## Finding the pressure at which Cd2TeSe (P3m1) reaches a target maximum zone-centre phonon frequency without LO shift

At what pressure is the maximum zone-centre phonon frequency without LO shift of Cd2TeSe (P3m1) 203 cm⁻¹, to within 2 cm⁻¹? We find out with PBEsol calculations in SIESTA 5.4.2. Runs are possible only at 0, 2, 4 and 8 GPa.

The first try uses 0 GPa and yields 183 cm⁻¹. The opening run takes an extreme setting. Its value comes out too low, so only the settings on one side stay in play. Next is 4 GPa, which gives 207 cm⁻¹. The results at 0 GPa and 4 GPa bracket the target, so 2 GPa, between them, comes next and gives 197 cm⁻¹. 2 GPa and 4 GPa sit next to each other in the list of settings. Their results enclose 203 cm⁻¹, but each misses it by more than the tolerance. The search stops here with 4 GPa as the closest, at 207 cm⁻¹. A straight line between the two points crosses the target near 3.2 GPa.

This table collects the runs described above and keeps their original order.

| pressure (GPa) | max. phonon at Γ, no LO shift (cm⁻¹) |
|---|---|
| 0 | 183 |
| 4 | 207 |
| 2 | 197 |